The task was to find which of 13 crystals that contain gallium has a density of 3.42 g/cm³, within 0.40 g/cm³. The density was calculated for one candidate at a time with LDA in GPAW 26.7.0. The candidates and their known mean atomic mass were as follows.

| candidate | structure | mean atomic mass (u) |
|---|---|---|
| ScGaN2 | Cm | 35.7 |
| Ga2TeSe | P-6m2 | 86.5 |
| GaSe | P-6m2 | 74.3 |
| TaGa | Cmmm | 125.3 |
| Al2Ga2AsP3 | Pm | 45.2 |
| LiMg2Ga | Heusler | 31.3 |
| GaInP2 | P-4m2 | 61.6 |
| GaTlCu2S4 | I-42m | 66.2 |
| TaGaPt2 | Heusler | 160.2 |
| GaTe | NiAs type | 98.7 |
| Ga2O3 | C2/m | 37.5 |
| YMgGa | P-62m | 61.0 |
| Al5GaP2N4 | P31m | 26.9 |

Earlier results for crystals that contain gallium showed that those with a higher mean atomic mass mostly had a higher density. This trend was used to choose the next candidate.

Run one was done for YMgGa and gave 4.78 g/cm³.

The value was above the target. Al2Ga2AsP3 followed, with a lower mean atomic mass of 45.2 u, and yielded 3.64 g/cm³.

This crystal matched the requirement, and the search ended after two runs.